## Minimum direct gap as a selection criterion for crystals of space group C2/m that contain oxygen

The aim is to identify which of 11 crystals of space group C2/m that contain oxygen has a minimum direct gap of 6.56 eV, within 0.20 eV. The minimum direct gap is calculated for one candidate at a time, using HSE06 in the unnamed plane-wave code. The crystal structures used in these calculations had previously been relaxed with r2SCAN. Each candidate is listed below together with its mean atomic mass, which is already known.

| candidate | mean atomic mass (u) |
|---|---|
| CrPb2O5 | 68.3 |
| Lu2Si2O7 | 47.1 |
| Bi4PIO4 | 105.8 |
| Y2ScAg3O6 | 53.5 |
| Y2ScAu3O6 | 75.8 |
| Sb4PIO4 | 70.9 |
| Y2Si2O7 | 31.5 |
| Nb2O5 | 38.0 |
| Lu2O3 | 79.6 |
| SnO2 | 50.2 |
| Y2ScCu3O6 | 42.5 |

Among crystals of space group C2/m that contain oxygen, a higher mean atomic mass has mostly been found together with a smaller minimum direct gap in earlier results, and the search is directed accordingly. For CrPb2O5, the first crystal considered, the calculation gives 3.01 eV. This is too low, so a crystal with a lower mean atomic mass is chosen next: Nb2O5, with a mean atomic mass of 38.0 u. It gives 4.15 eV. Being below the target, this result points to a crystal with a lower mean atomic mass. Y2Si2O7, whose mean atomic mass is 31.5 u, gives 6.59 eV. The value agrees with the target of 6.56 eV within the tolerance, so this crystal is the one being looked for.